**The minimum optical phonon frequency of crystals of space group P-4m2 and the search for a target value**

The question is which of 9 crystals of space group P-4m2 has a minimum optical phonon frequency within 2.0 cm⁻¹ of 14.8 cm⁻¹. Calculations with PBEsol in VASP are made for one candidate after another. Earlier calculations give the bulk modulus of every candidate. These values are collected in the table below.

| candidate | bulk modulus (GPa) |
|---|---|
| NaIn3Sb2Te2 | 30.5 |
| Hg2TeS | 49.3 |
| GaIn3P4 | 70.4 |
| TlCuSe2 | 56.3 |
| MgCu2Se2 | 68.9 |
| KNaHgTe2 | 23.9 |
| Mg3HgS4 | 58.6 |
| ZrTiCo2P2 | 190.5 |
| CsKZnSe2 | 27.9 |

For crystals of space group P-4m2, earlier results link bulk modulus and minimum optical phonon frequency. Those with a higher bulk modulus mostly have a higher minimum optical phonon frequency. This relation guides the choice. The search starts with GaIn3P4, which gives 57.4 cm⁻¹. The result is above the target. The next candidate, KNaHgTe2, has a lower bulk modulus of 23.9 GPa and gives 13.6 cm⁻¹. This crystal is therefore the one that was sought.